**Among crystals of space group P-6m2 that contain oxygen: finding a crystal with a given minimum direct gap**

Among 13 crystals of space group P-6m2 that contain oxygen, we looked for one with a minimum direct gap of 3.17 eV, within 0.10 eV. The minimum direct gap was calculated with PBE in VASP, candidate by candidate. The formation energy of every candidate was already known from earlier calculations. Here they are.

```
candidate  formation energy (eV/atom)
LiInO2                         -1.675
Ca3ZnO4                        -2.464
GaInAg2O4                      -1.110
KCa4AsO3                       -1.936
LuYSc2O6                       -3.570
ScGaIn2O6                      -2.101
Sc2GaInO6                      -2.531
BaCaTi2O6                      -2.856
MgZnO2                         -2.034
MgAl2SiO6                      -2.493
La2ScGaO6                      -3.048
K2SeO                          -0.880
MgIn2SiO6                      -1.906
```

We relied on a trend seen in crystals of space group P-6m2 that contain oxygen. Where the formation energy was higher, the minimum direct gap was mostly smaller. The next candidate was picked on that basis.

A first calculation on LiInO2 gave a minimum direct gap of 0.84 eV. That was too low. So a crystal with a lower formation energy came next: LuYSc2O6, with -3.570 eV/atom. It gave 3.17 eV. This crystal met the target of 3.17 eV. The search ended.